This section seeks the pressure at which Li3Sb (P6_3/mmc) attains a volume per atom of 17.625 Å³, to within 0.100 Å³, using PBEsol as implemented in VASP. Calculations are available only at 0, 1.5, 3 and 4.5 GPa, so the answer can be given only in terms of these settings.

At 0 GPa, the initial run produces 19.271 Å³. The present value is too high. Given that pressure lowers the volume per atom, the appropriate step is towards 3 GPa, and the run at that setting returned 17.687 Å³. The result is thus within the tolerance, which concludes the search after two runs.